# Searching crystals of three elements for a target band gap

Among 10 crystals of three elements, the aim is to find one with a band gap of 1.8 eV, within 0.1 eV, by calculating the band gap with PBE+SOC in SIESTA 5.4.2 for one candidate after another. The crystal structures had been relaxed with LDA before these calculations.

Each candidate's mean atomic mass is known beforehand and appears in the table below.

```
candidate         mean atomic mass (u)
GaAlN2 (P3m1)                     31.2
ZrSnO4 (Cmmm)                     45.7
HfSnO4 (Cmmm)                     60.2
Zn3SiTe (Pmmm)                    70.4
GeSnO4 (Cmmm)                     42.6
Cu3Ag3Sn2 (Pmm2)                  94.0
Al2Cu3Ag3 (Pmm2)                  71.0
Cu3Ag3Sb2 (Pmm2)                  94.7
BaTiO3 (P4mm)                     46.6
TiSnO4 (Cmmm)                     38.4
```

Among crystals of three elements, a higher mean atomic mass has mostly gone with a smaller band gap in earlier results, and this guides the search.

For Cu3Ag3Sn2, the first candidate, the result is 0.0 eV. Since the result is too low, the next candidate has a lower mean atomic mass. This is Zn3SiTe, at 70.4 u, and it gives 0.0 eV. Next, because the value is too low, comes TiSnO4, whose mean atomic mass of 38.4 u is lower. Its result is 1.7 eV. The crystal thus meets the target within the tolerance, and the search ended.